The aim is to find the pressure at which FeCo2NiB4 (Pm) has a volume per atom of 7.44 Å³ to within 0.02 Å³, using PET-OMat-S in UPET. We can carry out calculations at 0, 4, 8 and 16 GPa, and at no other settings.

At 0 GPa the result is 7.84 Å³. Pressure lowers the volume per atom, as is well established. With the value too high, the search moves to 4 GPa and obtains 7.74 Å³.

Drawing a straight line through the last two results suggests about 16.0 GPa. The nearest setting we can use is 16 GPa, giving 7.45 Å³. That falls within the tolerance, which ends the search after three runs.

The runs described above are listed below in the order in which they were carried out.

| pressure (GPa) | volume per atom (Å³) |
|---|---|
| 0 | 7.84 |
| 4 | 7.74 |
| 16 | 7.45 |